We look for a crystal among 13 crystals that contain indium with a minimum direct gap of 0.621 eV. A deviation of up to 0.060 eV is accepted. Each candidate is calculated separately with VASP at the r2SCAN level. We already have formation energies for all candidates from earlier calculations. They are listed below.

```
candidate    structure  formation energy (eV/atom)
AlIn2P3           P3m1                     -0.4686
In2B3P5           Imm2                     -0.1043
YSc2InN4        I4/mmm                     -1.5245
Al2In3Sb5         Imm2                     -0.2423
AlInAsP         Pmn2_1                     -0.5201
GaInAs2           P3m1                     -0.3822
In2O3             R-3c                     -1.8570
AlIn3N4             Cm                     -0.4723
InAgS2           I-42d                     -0.5797
Ga3InP4          P-43m                     -0.4586
Al2InSb3          Imm2                     -0.2506
Al3Ga2In3N8       P3m1                     -0.7409
InAgSe2         I4/mcm                     -0.3382
```

Earlier results for crystals that contain indium show a trend. Those with a higher formation energy mostly have a smaller minimum direct gap. We use this to guide the choice.

Candidate 1 is AlIn2P3. It gives 1.692 eV. Above target. The next choice is In2B3P5, with a higher formation energy of -0.1043 eV/atom. Its result is 0.589 eV. This crystal matches the target within the tolerance. The search is done.